Finding the thickness of a film with (001) faces that gives ZrSi2 (Cmcm) the density of states near the Fermi level we want

The question here is at which thickness of a film with (001) faces the density of states near the Fermi level of ZrSi2 (Cmcm) reaches 0.33 states/eV per atom, within 0.01 states/eV per atom. We'll answer it with PBEsol calculations in GPAW. The runs are limited to 5.5, 7.3, 9.1 and 11 Å, with nothing in between.

Starting at 11 Å, we get 0.29 states/eV per atom. Here the first run already used the outermost setting and landed too low. With only one side left to try, we take 9.1 Å, and the result is 0.32 states/eV per atom. So we're within the tolerance, and that ends the search.